This part searches for a value of the biaxial strain in the (010) plane that brings the density of Si7Ge3 (R3m) to 3.24 g/cm³. Results within 0.01 g/cm³ count as a match. The method is PET-OMAD-S, and the program is UPET. The set of possible settings is -1.6, -0.8, 0, +0.8 and +1.6 %, and no others can be run.

A first run is made at 0 %. It gives 3.32 g/cm³. So far the result is too high. Since stretching a crystal usually lowers its density, the next setting should be +1.6 %. The run with +1.6 % gives 3.24 g/cm³. The target of 3.24 g/cm³ is met within the tolerance. The search took two runs.